WTe2 (P6_3/mmc): biaxial strain in the (0001) plane needed for a chosen volume per atom

For WTe2 (P6_3/mmc), the biaxial strain in the (0001) plane is varied until the volume per atom is 25.533 Å³ within 0.090 Å³. Each run is a rev-vdW-DF2 calculation in VASP. The settings open to us are limited to -4.5, -3, -1.5 and 0 %.

Starting at -1.5 %: 24.898 Å³. Next run: 0 %, chosen because the value is too low and stretching a crystal usually gives it more volume. It gives 25.471 Å³. Target reached within the tolerance after two runs, so no further runs are needed.